For InAlN2 (R3m), the question is which pressure gives a lattice parameter a of 3.3255 Å within 0.0020 Å. Each run is a revPBE calculation in GPAW. The entries for this crystal cover 0, 1.5, 3 and 6 GPa and no other settings.

First run: 0 GPa, giving 3.3495 Å. The current result is too high, and pressure usually shortens the lattice parameters. The search therefore moves to 3 GPa. This gives 3.3260 Å. The result meets the target of 3.3255 Å within the tolerance. The search is complete.